**Selection by mean nearest-neighbour distance within a set of crystals that contain molybdenum**

To determine which of 12 crystals that contain molybdenum has a mean nearest-neighbour distance of 2.74 Å (tolerance 0.03 Å), successive LDA calculations were performed in SIESTA 5.4.2, one candidate at a time.

For each candidate the mean atomic mass is already available, and the values are listed below.

```
candidate   structure  mean atomic mass (u)
WMoO6            P4cc                    47
WMoS4            Pmmn                    68
HfMoO5             Pm                    51
Mo2SeS3            Cm                    61
W3MoTe3Se5       P3m1                   119
Hf2MoSnS8        P3m1                    69
MoP2             C2/m                    53
NiMo3           Pm-3n                    87
WMoSi4           Cmmm                    65
WMo3Te8            Pm                   124
WMoS6          P4/mmm                    59
TaMoO4         P2_1/c                    57
```

Earlier data for crystals that contain molybdenum suggest that the mean atomic mass and the mean nearest-neighbour distance vary together: where the mean atomic mass is higher, the mean nearest-neighbour distance is mostly larger as well. The choice of candidates followed this pattern.

The initial candidate was W3MoTe3Se5, whose mean nearest-neighbour distance came out at 2.60 Å.

Since the value was too low, WMo3Te8 was calculated next, its mean atomic mass of 124 u being higher. The result was 2.74 Å.

This crystal thus satisfies the target of 2.74 Å and concludes the search.